# Search for a target net spin moment per atom among films that contain iron

This section searches 14 films that contain iron for a crystal with a net spin moment per atom of 0.53 μB, allowing a deviation of 0.05 μB. Calculations with PBEsol in GPAW 26.7.0 are carried out for one candidate after another.

The table below lists the density of states near the Fermi level of each candidate, taken from earlier calculations.

| candidate | crystal structure | film | DOS within 0.2 eV of the Fermi level (states/eV per atom) |
|---|---|---|---|
| FeSb2(001) | Pnnm | 4.7 Å | 0.73 |
| Fe3Ni5Pd2B10(010) | – | 7 Å, Pd at the surface | 0.44 |
| Al4FeCo(001) | – | 13 Å, Fe at the surface | 0.75 |
| FeP(100) | Pnma | 10.2 Å | 0.73 |
| VAlFeCo(110) | F-43m | 4.0 Å | 0.90 |
| Ta2FeNiB4(001) | – | 8 Å, Fe at the surface | 0.48 |
| FeCoB(110) | Fmmm | 7.1 Å | 0.76 |
| RbZrFeAs2(100) | I-4m2 | 6.3 Å | 0.64 |
| Fe3Si(110) | Fm-3m | 7.9 Å | 0.87 |
| MnAl2FeGe2(100) | – | 8 Å, Fe at the surface | 0.61 |
| Fe5Ni2(100) | C2/m | 12.2 Å | 1.11 |
| FeSn2(101) | I4/mcm | 6.1 Å | 0.81 |
| Fe2C(001) | Pnnm | 4.2 Å | 1.02 |
| RbFe2As2(101) | I4/mmm | 10.7 Å | 0.80 |

Earlier results for films that contain iron indicate that the density of states near the Fermi level and the net spin moment per atom mostly rise together. Candidates with a higher density of states near the Fermi level are therefore expected to have a larger net spin moment per atom.

1. The calculation for Fe5Ni2(100), the first candidate, gives 1.95 μB.
2. Since the result is above the target, a crystal with a lower density of states near the Fermi level is chosen next. This is RbZrFeAs2(100), whose density of states near the Fermi level is 0.64 states/eV per atom, and its result is 0.47 μB.
3. Because the last result is too low, the search moves to a crystal with a higher density of states near the Fermi level, namely FeSb2(001) (0.73 states/eV per atom). The result is 0.55 μB.

That result is within the tolerance, so this is the crystal that was sought.